Calculations with PET-MAD-S 1.6 in UPET were used to establish the share of Ta replaced by Hf at which Ta (bcc) attained a lattice parameter a of 3.3101 Å, with a tolerance of 0.0006 Å. The grid of settings comprised 0, 1.85, 3.12 and 6.25 % only.

Starting at 3.12 %, we obtained 3.3159 Å. A second run was needed to determine the direction, because the value was too high. At 1.85 % it gave 3.3133 Å. From the last two points, a linear estimate put the target at roughly 0.3 %. The closest setting, 0 %, was used next and gave 3.3097 Å. This was within the tolerance, and the search ended.

All runs described above are listed in the table below in the order in which they were performed.

| share replaced (%) | a (Å) |
|---|---|
| 3.12 | 3.3159 |
| 1.85 | 3.3133 |
| 0 | 3.3097 |